Among 13 crystals that contain oxygen, one with a longitudinal speed of sound of 6.4 km/s, within 0.1 km/s, is sought. The longitudinal speed of sound is obtained with SevenNet-l3i5 in SevenNet, one candidate per run. The volume per atom of each candidate is known from earlier calculations and is listed below.

```json
[
  {"candidate": "TaAlO4", "structure": "Pnc2", "volume per atom (Å³)": 10.400},
  {"candidate": "Hf2In2O7", "structure": "C2/m", "volume per atom (Å³)": 15.592},
  {"candidate": "Zn4CdGeO6", "structure": "Cm", "volume per atom (Å³)": 13.708},
  {"candidate": "ScInSi2O7", "structure": "C2", "volume per atom (Å³)": 12.140},
  {"candidate": "WMoO6", "structure": "P2_1", "volume per atom (Å³)": 14.492},
  {"candidate": "ZrHfSiGeO8", "structure": "I-4m2", "volume per atom (Å³)": 11.590},
  {"candidate": "Li2SnTeO6", "structure": "R3", "volume per atom (Å³)": 10.775},
  {"candidate": "MgCuO2", "structure": "Cm", "volume per atom (Å³)": 11.878},
  {"candidate": "La3AlO6", "structure": "R32", "volume per atom (Å³)": 15.645},
  {"candidate": "ScAlO3", "structure": "Imma", "volume per atom (Å³)": 9.775},
  {"candidate": "GaInAg2O4", "structure": "P2/c", "volume per atom (Å³)": 13.947},
  {"candidate": "Ce2TiAlO6", "structure": "P4/mmm", "volume per atom (Å³)": 11.500},
  {"candidate": "BaCNClO", "structure": "P2_1/m", "volume per atom (Å³)": 20.268}
]
```

The candidates are crystals that contain oxygen. For such crystals that contain oxygen, earlier results link a larger volume per atom with a lower longitudinal speed of sound in most cases. The choice relies on this link.

TaAlO4 is calculated first and gives 6.6 km/s. Above target. Next is Li2SnTeO6, chosen for its larger volume per atom (10.775 Å³), with the result 6.4 km/s. The value falls inside the tolerance. This is the crystal the search was for.